Crystals of three elements: search for a given density

Among 8 crystals of three elements, we looked for a density of 8.24 g/cm³ to within 0.20 g/cm³, calculating one candidate at a time with LDA in VASP. We used the known mean atomic mass of the candidates, listed here.

| candidate | structure | mean atomic mass (u) |
|---|---|---|
| Ni6SbTe2 | I4mm | 81.01 |
| Ta3NbSi4 | Pmm2 | 93.51 |
| Ga4AsN3 | P3m1 | 49.48 |
| ZrNbC2 | P4/mmm | 52.04 |
| NbAl5Co4 | P4/mmm | 46.35 |
| Mg2PbO4 | spinel | 45.69 |
| Hf3SnO8 | C2/c | 65.18 |
| MoSeS | P-3m1 | 68.99 |

For crystals of three elements, earlier results indicated that the density is mostly higher where the mean atomic mass is higher. The choice was guided by this.

We started with Mg2PbO4, which gave 6.56 g/cm³.

Too low. The next candidate, Hf3SnO8, had a higher mean atomic mass of 65.18 u and came out at 10.16 g/cm³.

Joining the last two results by a straight line gave a mean atomic mass of about 54.79 u. We took ZrNbC2, the nearest remaining candidate at 52.04 u, and got 7.43 g/cm³.

Between 52.04 u and 65.18 u was where the mean atomic mass of the wanted crystal should have been, according to the search rule and the results collected. When the search ended, no candidate left untried had a mean atomic mass in that range. The result nearest to it came from ZrNbC2, at 7.43 g/cm³.